# Search over strain along [1-100] under uniaxial stress for a set uniaxial stress of HfSeS (R3m)

The question is which strain along [1-100] under uniaxial stress brings the uniaxial stress of HfSeS (R3m) to −1.082 GPa, within 0.200 GPa. Calculations with PET-OMat-S+D3(BJ) in UPET answer it. The available settings are -2.4, -1.2, +1.2 and +2.4 %. No others can be run.

The search starts at −2.4 %. The result is −2.134 GPa.
The value so far is too low. It is known that more stretching needs more tensile stress. This points to +1.2 %. The run there gave 1.215 GPa.
The linear estimate from the last two runs is about −1.3 %. The closest setting on offer is −1.2 %. The result is −1.113 GPa.
The value falls inside the tolerance. The search took three runs in all.